## A crystal with a set Debye temperature, chosen from crystals that contain tungsten

One candidate at a time, PET-OMAD-S calculations in UPET give the Debye temperature of 16 crystals that contain tungsten, with the aim of reaching 572 K within 10 K.

The mean atomic mass of each candidate is already known and is listed below.

```
candidate         mean atomic mass (u)
NbW2C3 (Immm)                     82.8
TaWMoP3 (P3m1)                    92.3
Ta2NbW3 (Cmmm)                   167.7
NbW (CsCl type)                  138.4
W2MoSi6 (Fmmm)                    70.2
WGe2 (I4/mmm)                    109.7
WS2O (P4/mmm)                     66.0
Ni4W (I4/m)                       83.7
V2WC3 (P-62c)                     53.6
Ti5Ru4W (P4/mmm)                  82.7
HfTiWSi6 (P2)                     64.3
W4Si7Ge (Imm2)                    83.7
WMoO4 (Cmmm)                      57.3
TaWGe (P3m1)                     145.8
NbWMo2 (Heusler)                 117.2
HfWSi (Pnma)                     130.1
```

Since earlier results for crystals that contain tungsten show that those with a higher mean atomic mass mostly have a lower Debye temperature, the mean atomic mass of each candidate offered a guide to where its Debye temperature would lie. The search starts with HfTiWSi6, which gives a Debye temperature of 530 K. The result is too low. Turning to a lower mean atomic mass, the next candidate is V2WC3 (53.6 u), which gives 719 K. With the value too high, a candidate with a higher mean atomic mass follows. WMoO4, whose mean atomic mass is 57.3 u, gives 576 K. This crystal is the one that was looked for, and the search ends after three runs.